### Locating a crystal with a set mean nearest-neighbour distance among crystals of two elements

Which of 9 crystals of two elements has a mean nearest-neighbour distance of 2.75 Å, within 0.04 Å? The mean nearest-neighbour distance is calculated with PBE in GPAW, one candidate at a time.

The mean atomic mass of each candidate is already known:

```
candidate          mean atomic mass (u)
InAg (WC type)                      111
TeS3 (Im-3m)                         56
TiH (P4_2/mmc)                       24
CaSn (Cmcm)                          79
RbI (CsCl type)                     106
Al2Co (P2/m)                         38
Ta5Si3 (P6_3/mcm)                   124
SiGe (P-3m1)                         50
VBe12 (I4/mmm)                       12
```

The choice is guided by earlier results for crystals of two elements: a higher mean atomic mass usually comes with a larger mean nearest-neighbour distance. For InAg, the first candidate, the mean nearest-neighbour distance is 2.99 Å. Too high. Next is a crystal with a lower mean atomic mass: RbI, at 106 u. It gives 3.89 Å. Contrary to the rule of thumb, the result for RbI moved away from the target, which shows that mean atomic mass is not all that counts. With the result too high, a lower mean atomic mass was called for, and TiH (24 u) came next, giving 1.87 Å. Drawing a straight line through the two most recent results points to a mean atomic mass of roughly 60 u. Among the candidates left, TeS3 lies closest, at 56 u, and its calculation returned 2.76 Å. This meets the target within the tolerance, so the search ends here with this crystal.